ZrW2Mo (P2/m): finding the shear strain between [001] and [010] that gives the wanted mean nearest-neighbour distance

Here we look for a shear strain between [001] and [010] that brings the mean nearest-neighbour distance of ZrW2Mo (P2/m) to 2.741 Å. The tolerance is 0.001 Å. The runs use EAM in LAMMPS 22 Jul 2025. Keep the available settings in mind. They are 0, +1.5, +3 and +4.5 %, and nothing in between.

Our first setting is 0 %. It gives 2.745 Å.

Since the first setting was at the end of the list and gave a value that is too high, the remaining settings all lie on one side. We take +1.5 %. The result is 2.741 Å. Good, that is within the tolerance. No more runs are needed.